### Target transverse strain for SiPb2 (Imm2): search over strain along [100] under uniaxial stress

Using VASP with PBE, we vary the strain along [100] under uniaxial stress for SiPb2 (Imm2) until its transverse strain comes to -0.28 %, within 0.06 %. We can run the calculation at -1.5, -0.75, +0.75 and +1.5 %, but not at any other setting.

A first run at -0.75 % yields 0.30 %. The current result is too high, and a crystal that is stretched in one direction usually shrinks across it. The search accordingly continues with +0.75 % and obtains -0.30 %. The result is close enough to -0.28 %, and no further runs are needed. The runs suggest that exactly -0.28 % corresponds to about +0.700 %.